The question taken up next concerns SiO2 (rutile): which thickness of a film with (100) faces gives it a mean nearest-neighbour distance of 1.749 Å, to within 0.002 Å? It is settled by calculations with PBE in VASP. Calculations are available at 4.2, 6.4, 8.5 and 10.6 Å and at no other settings.

A first calculation is made at 6.4 Å and returns 1.739 Å. The value falls short of the target, but one run alone does not reveal which way the setting should change. A second run at 8.5 Å gives 1.744 Å. That step was in the right direction, though too short. Going on to 10.6 Å gives 1.750 Å. This meets the target: at 10.6 Å, the value is 1.750 Å, after three runs in total.

Each of the runs discussed so far appears in the table that follows, arranged in order of execution.

```
thickness (Å)  mean nearest-neighbour distance (Å)
6.4                                          1.739
8.5                                          1.744
10.6                                         1.750
```